For CdS (wurtzite), the strain along [0001] under uniaxial stress is sought at which its uniaxial stress comes to 1.53 GPa, within 0.20 GPa, by means of PET-OMAD-S calculations performed with UPET. Calculations are available only at -2.4, -1.2, +1.2 and +2.4 %, so the answer can be given only in terms of these settings.

At -2.4 %, the initial run produces -1.51 GPa. The value obtained so far is too low, and since more stretching needs more tensile stress, the next run was placed at -1.2 %, which gave -0.76 GPa.

A linear estimate from the two latest runs gives about +2.5 % for the target, and the nearest available setting, +2.4 %, produces 1.63 GPa. This falls within the tolerance around the target of 1.53 GPa, so the search closes after three runs.

All of the calculations mentioned in this section are gathered in the following table, which preserves the order in which they were made.

| strain (%) | uniaxial stress (GPa) |
|---|---|
| -2.4 | -1.51 |
| -1.2 | -0.76 |
| 2.4 | 1.63 |